# Finding the biaxial strain in the (0001) plane that gives Ga3InO6 (R3) the wanted band gap

This page tracks a search: what biaxial strain in the (0001) plane brings the band gap of Ga3InO6 (R3) to 2.141 eV, to within 0.030 eV? The calculations use LDA in VASP. Only -1.5, 0, +1.5 and +3 % are available as settings for the runs.

Starting at 0 %, we obtain 2.378 eV. The value is too high. With only one run we cannot tell the direction, so a second run at +3 % follows and gives 1.880 eV. The linear estimate from the last two runs points to about +1.4 %, so we run the nearest setting, +1.5 %, and get 2.149 eV. That is within the tolerance, so no further runs are needed.